Finding a target lattice parameter a among crystals of space group R3c that contain oxygen

We look for a crystal with a lattice parameter a of 5.3717 Å within 0.0300 Å among 15 crystals of space group R3c that contain oxygen. Each candidate gets its own SevenNet-l3i5 calculation in SevenNet 0.13.0. The mean atomic mass is known beforehand for every candidate, as the table shows.

```
candidate  mean atomic mass (u)
ScAlO3                       24
VMnO3                        31
AlGaO3                       29
SnPbO3                       75
MgHfO3                       50
NaNbO3                       33
VFeO3                        31
AlInO3                       38
CdTiO3                       42
AlBiO3                       57
GdGaO3                       55
NbCuO3                       41
ScBiO3                       60
CoNiO3                       33
MnSnO3                       44
```

We let earlier results guide the choice: for crystals of space group R3c that contain oxygen, the lattice parameter a is mostly larger where the mean atomic mass is higher.

First we compute NbCuO3 and find a lattice parameter a of 5.2577 Å.

That is too low, so we take a crystal with a higher mean atomic mass: MgHfO3, with 50 u. It gives 5.3038 Å.

A straight line through the last two results places the target at a mean atomic mass of about 63 u. Among the remaining candidates, ScBiO3 comes nearest, with 60 u, and gives 5.7713 Å.

Fitting a straight line to the last two results places the target at a mean atomic mass of about 51 u. GdGaO3, at 55 u, is the closest of those left, and its result is 5.5028 Å.

The results so far and the search rule put the mean atomic mass of the wanted crystal between 50 u and 55 u. No untried candidate falls in that range, so the search ends without a match. The closest result belongs to MgHfO3, with 5.3038 Å.